This exercise finds the biaxial strain in the (0001) plane giving Ta2SiS2 (R-3m) a density of states near the Fermi level of 0.425 states/eV per atom, within 0.004 states/eV per atom. All runs are PBE+D3(BJ) calculations in VASP. Only the settings -1.5, -1, -0.5 and 0 % are available for runs.

A first run at −0.5 % returns 0.358 states/eV per atom.
The result falls short of the target. A second run at −1 % is needed to see the trend, and it yields 0.381 states/eV per atom.
The last step went the right way but not far enough. The next run, at −1.5 %, gives 0.425 states/eV per atom.
This falls within the tolerance. The search is complete after three runs.